**The biaxial strain in the (0001) plane needed for a set elastic constant C11 of InN (wurtzite)**

For InN (wurtzite), find the biaxial strain in the (0001) plane that gives an elastic constant C11 of 203.5 GPa, within 2.0 GPa. Method PBEsol, program Quantum ESPRESSO. The settings are limited to 0, +1.5, +3 and +4.5 %.

The first setting, +3 %, gives 193.2 GPa. Below target, direction unknown. Second run at 0 %: 215.8 GPa. A straight line through the last two runs reaches the target near +1.6 %. The nearest available setting is +1.5 %, which gives 204.9 GPa. This is within tolerance, and the search ends after three runs.